Our aim was to locate the biaxial strain in its plane at which ZnO (single layer) has a band gap of 0.648 eV, allowing a deviation of 0.004 eV, and we did this through a series of LDA (VWN) calculations in FLEUR MaX-R8.1. The geometries entering these calculations come from an earlier relaxation with PBEsol. Only the settings 0, +0.75, +1.5 and +3 % were available for runs, and no values between them have been computed.

Our starting point was +0.75 %, where the calculation gave 0.721 eV.

That was higher than wanted, but one run could not show which way to go, so we probed at +1.5 % as well and found 0.700 eV.

From a linear estimate based on the last two runs we expected the target at about +3.36 %, so we ran at +3 %, the closest setting available, and obtained 0.650 eV.

This lies within the tolerance, so the search ended here after three runs.